To see at which thickness of a film with (10-10) faces RbC8 (P6/mmm) attains a work function of 4.276 eV, within 0.070 eV, we run a sequence of calculations with PBE in GPAW 26.7.0. The calculations are limited to a fixed set of settings, namely 4.3, 8.6, 12.9 and 17.2 Å, and no values in between are available.

The first run, at 17.2 Å, gives 2.850 eV. The first run used a setting at one end of the available range, and its value came out too low. Only settings on one side remain, so the next run uses 8.6 Å. It gives 2.996 eV.

The last step went the right way but not far enough, so we go on to 4.3 Å. This gives 4.243 eV. With this the target of 4.276 eV is reached within the tolerance, and the search ends after three runs.

The table below lists every run described above, in the order in which they were made.

| thickness (Å) | work function (eV) |
|---|---|
| 17.2 | 2.850 |
| 8.6 | 2.996 |
| 4.3 | 4.243 |